**Selection from crystals of space group C2/c by effective hole mass**

Calculations with PBEsol (Quantum ESPRESSO 7.5) were run on one candidate after the other to find which of 12 crystals of space group C2/c has an effective hole mass of 1.43 mₑ, with a tolerance of 0.20 mₑ.

From earlier calculations, the band gap is already known for every candidate. These values are collected below.

```
candidate  band gap (eV)
AlCuSi2O6          2.626
Sc3GaN4            0.601
MgZnSi2O6          4.050
NaGaSi2O6          4.401
ScCuSi2O6          2.748
NaCdBO3            2.026
PdAs2              0.316
ScInSi2O7          3.565
InCuW2O8           0.688
AlCuW2O8           0.873
GaCuSi2O6          2.075
Sc3InN4            1.012
```

In earlier results for crystals of space group C2/c, a larger band gap usually came with a larger effective hole mass. Candidates were selected with this in mind.

1. For GaCuSi2O6, the first candidate, the result is 4.84 mₑ.
2. Too high. A crystal with a smaller band gap is chosen, PdAs2 (0.316 eV), and gives 0.19 mₑ.
3. Next, AlCuW2O8 is chosen, since its band gap of 0.873 eV lies nearest to 0.785 eV, where a straight line through the last two results meets the target. It gives 2.45 mₑ.
4. Joining the last two results by a straight line gives an estimated band gap of about 0.622 eV, and Sc3GaN4, with 0.601 eV, is the closest candidate left. Its result is 0.49 mₑ.
5. A linear estimate from the last two results places the target near a band gap of 0.731 eV, so InCuW2O8, at 0.688 eV the closest among those left, is calculated next. It yields 1.51 mₑ.

This crystal is therefore the one sought, and the search ends here.